Crystals of space group R-3m selected by their transverse speed of sound

We ask which of 12 crystals of space group R-3m has a transverse speed of sound of 3.5 km/s, within 0.1 km/s. The transverse speed of sound is calculated with PBEsol in the unnamed code, one candidate at a time.

Earlier calculations provide the mean nearest-neighbour distance for all of the candidates, summarised in the table that follows.

```
candidate   mean nearest-neighbour distance (Å)
Ge3Sn3N8                                 2.0379
Y2Ni3S2                                  2.3468
ScInN2                                   2.2609
Zr3Ge3N8                                 2.0409
SiSn                                     2.5397
LiCoO2                                   1.9515
NaAsSe2                                  2.7676
Pb2SeS                                   2.9819
Li5Zr2                                   2.7066
Mg3ZnSn2O8                               2.0062
LiInTe2                                  2.9712
SrCa                                     4.0187
```

For crystals of space group R-3m, earlier results indicate that the transverse speed of sound is mostly lower where the mean nearest-neighbour distance is larger. This relation helps in choosing which candidate to try.

The search starts with Pb2SeS, whose transverse speed of sound is found to be 2.0 km/s. That falls short of the target, which points to a smaller mean nearest-neighbour distance. The next candidate is Zr3Ge3N8 (2.0409 Å), and it yields 3.5 km/s. Since this result falls within the tolerance, this is the crystal that was sought, found after two runs.